### Which of the copper interstitials in crystals that contain oxygen has the wanted defect formation energy?

Using VASP with PBEsol, we calculate the defect formation energy of 8 copper interstitials in crystals that contain oxygen one at a time until one comes within 0.1 eV of 3.3 eV.

Earlier calculations give the maximum shift of a host atom of each candidate, as listed below.

```
candidate  crystal structure                                                                    defect  max. shift of a host atom (Å)
Zr2HfTiO8                I-4                                         Cu interstitial, cell of 25 atoms                          0.228
SiPb6O8               P6_3mc                                         Cu interstitial, cell of 31 atoms                          0.535
YAgO2               P6_3/mmc                                         Cu interstitial, cell of 33 atoms                          2.979
In2Si2O7                C2/m                                         Cu interstitial, cell of 34 atoms                          0.714
CdO                     Imm2  Cu interstitial, −1% biaxial strain in the (110) plane, cell of 33 atoms                          0.913
Ga2Cd3O6                 R3m                                         Cu interstitial, cell of 34 atoms                          1.978
ScInO3                   R32                                         Cu interstitial, cell of 41 atoms                          0.280
La2O3                  P-3m1                                         Cu interstitial, cell of 31 atoms                          0.187
```

For copper interstitials in crystals that contain oxygen, a larger maximum shift of a host atom has mostly gone along with a lower defect formation energy in earlier results. That trend guides which candidate to try. First up is the Cu interstitial in Ga2Cd3O6, which gives 0.1 eV. Too low, so a smaller maximum shift of a host atom is called for. The next choice is the Cu interstitial in Zr2HfTiO8, at 0.228 Å, and it yields 4.3 eV. The last two results, joined by a straight line, suggest a maximum shift of a host atom of about 0.645 Å. The closest remaining match is the Cu interstitial in In2Si2O7, with 0.714 Å, giving 3.3 eV. This candidate meets the target. For the Cu interstitial in In2Si2O7 we obtain 3.3 eV, and the search ends after three runs.